Question: at which thickness of a film with (11-20) faces does the mean nearest-neighbour distance of HfB2 (P6/mmm) reach 2.003 Å, within 0.001 Å? Calculations with PET-OMAD-S in UPET answer it. We can run at 6.3, 7.8, 9.4 and 10.9 Å only.

First run at 6.3 Å: 1.985 Å. The opening run took the outermost setting and fell short of the target. This leaves a single direction open. Moving to 9.4 Å gives 2.003 Å. This is within tolerance of the target, so the search ends.